At which share of As replaced by P does the Debye temperature of InAs (zinc blende) come to 239.0 K, within 3.0 K? We answer this with PET-MAD-S 1.6 calculations in UPET. Runs are available at 0, 25, 50, 75 and 100 % and at no other setting.

A first calculation at 75 % gives 267.1 K.

Too high so far. Lacking a direction from a single run, we calculate at 100 % and obtain 283.6 K.

A straight line through the two latest points meets the target near 32 %. At 25 %, the closest available setting, we obtain 238.8 K.

This falls inside the tolerance, and no further run is needed.